### A search among crystals of space group P-1 for a given band gap

This search covers 14 crystals of space group P-1. We seek a band gap of 3.43 eV within 0.20 eV. Each candidate is calculated in turn with PBEsol in GPAW 26.7.0. The structures come from an earlier relaxation with PBE.

The known mean atomic masses of the candidates are as follows.

| candidate | mean atomic mass (u) |
|---|---|
| MgAs2H4O8 | 20 |
| ZrTiSiSnO8 | 34 |
| CoCuAs4 | 70 |
| MgWH2O5 | 32 |
| Pb2B2O5 | 57 |
| ScAl2Ga2N5 | 31 |
| Na4TeO5 | 30 |
| CaAs2H4O8 | 21 |
| SrAs2H4O8 | 25 |
| RuP4 | 45 |
| CoCuP4 | 41 |
| CoCuAs2P2 | 56 |
| Cd2B2O5 | 36 |
| MgMoH2O5 | 22 |

This trend holds for crystals of space group P-1 in earlier results: a higher mean atomic mass mostly means a smaller band gap. It guides the next choice.

First, CoCuP4: the band gap is 0.00 eV. Since the value is too low, we try MgAs2H4O8. Its mean atomic mass of 20 u is lower. The result is 3.43 eV. This crystal is the one sought, and the search stops.